To find the strain along [100] under uniaxial stress at which Cs3Bi2 (C2/c) had a volume per atom of 49.43 Å³, within 0.02 Å³, a series of PBEsol calculations was run in GPAW. Runs could be performed only at -1, -0.5, 0, +0.5 and +1 %.

A first run was made at +0.5 % and gave 49.70 Å³.

The result up to this point had been too high. As stretching a crystal usually gives it more volume, -0.5 % lay on the side that should correct this, and it gave 49.52 Å³.

A linear estimate from the last two runs put the target at about -1.00 %, so the next run was made at the nearest available setting, -1 %. It gave 49.42 Å³.

The search was therefore finished, having reached 49.43 Å³ within the tolerance.

The table below collects every run from this section, in the order in which they were performed.

```json
[
  {"strain (%)": 0.5, "volume per atom (Å³)": 49.70},
  {"strain (%)": -0.5, "volume per atom (Å³)": 49.52},
  {"strain (%)": -1, "volume per atom (Å³)": 49.42}
]
```